### Finding the biaxial strain in the (0001) plane at which BaSr2Cl6 (P-6) reaches a target mean nearest-neighbour distance

We look for the biaxial strain in the (0001) plane that brings the mean nearest-neighbour distance of BaSr2Cl6 (P-6) to 2.9791 Å (tolerance 0.0050 Å), using PBEsol in VASP. Runs are possible only at -4.5, -3, -1.5 and 0 %.

Starting at 0 %, the calculation returns 3.0143 Å. The current result is too high. It is known that stretching a crystal usually moves its atoms apart. This points to −3 %, which gives 2.9419 Å. A straight line through the last two runs reaches the target near −1.5 %. The nearest available setting is −1.5 %, which gives 2.9771 Å. With this result inside the tolerance, the search ends. It takes three runs in all.

The following table gives every run, in the order it was made.

| strain (%) | mean nearest-neighbour distance (Å) |
|---|---|
| 0 | 3.0143 |
| −3 | 2.9419 |
| −1.5 | 2.9771 |